The aim is a density of 7.23 g/cm³ for Ba2LaTaO6 (C2/m), within 0.01 g/cm³, and the biaxial strain in the (001) plane needed for it is determined by calculation (PET-MAD-S 1.6, UPET). The choice of setting is confined to -2, -1, 0, +1 and +2 %, as runs cannot be performed anywhere else.

A first run was made at +2 %, giving 6.96 g/cm³. Because stretching a crystal usually lowers its density, a value that is too low indicates on which side the next setting should lie. The run is therefore made with 0 %. It gives 7.10 g/cm³. The linear estimate based on the last two runs is about -1.9 %. Since -2 % is the nearest available setting, it was chosen, giving 7.23 g/cm³. This agrees with the target of 7.23 g/cm³ within the tolerance. The search is therefore completed, after three runs.